# Which of the crystals that contain fluorine reaches a given volume per atom

To find a crystal with a volume per atom of 12.9 Å³, within 0.4 Å³, candidates from a set of 9 crystals that contain fluorine are calculated one by one. The calculations use LDA in SIESTA.

The following table shows the mean atomic mass of all candidates, known in advance.

```
candidate         mean atomic mass (u)
NaBrF (I4/mmm)                   40.63
Sr2AsF (P4/mmm)                  67.29
AlSnS2F (P4/mmm)                 45.76
ScF3 (ReO3 type)                 25.49
SrCdF4 (R-3m)                    46.00
NaBr2F (P4/mmm)                  50.45
MgF2 (rutile)                    20.77
NaMgF3 (Pnma)                    20.86
HfF2 (I4/mmm)                    72.16
```

For crystals that contain fluorine, the mean atomic mass and the volume per atom have mostly risen together in earlier results. Those with a higher mean atomic mass tend to have a larger volume per atom, and this guides the choice.

1. The first candidate is NaBrF, and its volume per atom comes out as 17.8 Å³.
2. The last result is too high, so a crystal with a lower mean atomic mass is next: NaMgF3, whose mean atomic mass is 20.86 u. It gives 10.7 Å³.
3. Drawing a straight line through the last two points gives a mean atomic mass of roughly 26.99 u for the target, and the nearest remaining candidate, ScF3 (25.49 u), yields 15.5 Å³.

The closest result in this search was 10.7 Å³, for NaMgF3. According to the results and the rule used to choose candidates, the wanted crystal would need a mean atomic mass between 20.86 u and 25.49 u. Among the candidates not yet tried, none lies in that range, so the search closes without a match.